Here the question is which crystal among 13 crystals that contain tungsten reaches a formation energy of -1.5995 eV/atom, within 0.0700 eV/atom. We calculate the formation energy candidate by candidate with PBE in VASP. To guide the choice, the table below lists the mean atomic mass of each candidate, which is already known.

| candidate | structure | mean atomic mass (u) |
|---|---|---|
| VWO5 | I4mm | 45 |
| TiCo4W | F-43m | 78 |
| AlW2Si3 | P4mm | 80 |
| Fe6W7B8 | P2/m | 81 |
| CrWB4 | P-6m2 | 47 |
| NbWCN | Pmm2 | 76 |
| CoW3 | Cu3Au type | 153 |
| CdW6SnSe6 | P-6 | 129 |
| HfW3C4 | P-43m | 97 |
| TiTa4WC6 | P3m1 | 86 |
| W2Si3Ge | Imma | 87 |
| WMoO4 | Pc | 57 |
| Co3W3Si2Ge | P-6 | 95 |

We can guide the search with a trend seen in earlier results for crystals that contain tungsten: where the mean atomic mass is higher, the formation energy is mostly higher as well.

The first candidate is W2Si3Ge, and the calculation gives -0.2137 eV/atom. Too high. A crystal with a lower mean atomic mass should bring us closer, so we try VWO5 with 45 u, which gives -2.1162 eV/atom. A straight line through the last two results puts the target at a mean atomic mass of about 56 u. Nearest remaining: WMoO4 (57 u), which gives -1.6384 eV/atom. The search among the crystals is complete, since this one meets the target of -1.5995 eV/atom.